We require the biaxial strain in the (110) plane that brings the volume per atom of Ru2SnPb3O9 (P4/mmm) to 12.66 Å³ (tolerance 0.01 Å³). Runs were made with VASP at the PBEsol level. Only the settings 0, +0.5, +1 and +1.5 % are available for calculation.

The initial run was made at +0.5 % and gave 12.72 Å³. With the current result too high, the search moves to 0 %, because stretching a crystal usually gives it more volume. The new value is 12.65 Å³. That lies within tolerance, and no further runs are needed. Interpolation between the runs suggests that 12.66 Å³ exactly corresponds to about +0.071 %.